Using SCAN in VASP, we calculate the minimum direct gap of 12 crystals that contain silicon one by one until we find a minimum direct gap of 6.727 eV within 0.200 eV. Keep in mind that the geometries come from a PBEsol relaxation carried out beforehand.

The table lists the mean atomic mass of the candidates, which is known in advance.

| candidate | structure | mean atomic mass (u) |
|---|---|---|
| Hf3SiO8 | Cmmm | 58 |
| Si2GeN4 | Pm | 26 |
| Si11Ge | P3m1 | 32 |
| Y2Si2O7 | C2/m | 31 |
| Ge2SiN4 | P2_1/m | 33 |
| Sr2Si | Pnma | 68 |
| SiGeSnSe6 | P2 | 77 |
| Si3Ge | R3 | 39 |
| Si3Ge | R3m | 39 |
| TiSiO4 | F-43m | 23 |
| SiP2O7 | P6_3/m | 20 |
| Si3GeO8 | C2/m | 24 |

For crystals that contain silicon, earlier results suggest a simple rule: a higher mean atomic mass usually means a smaller minimum direct gap. We let this rule steer the search.

The first calculation, for Sr2Si, gives 0.568 eV.

The result is below target, so SiP2O7, with a lower mean atomic mass of 20 u, is next. It gives 6.741 eV.

This is the crystal that meets the target of 6.727 eV, so the search is complete.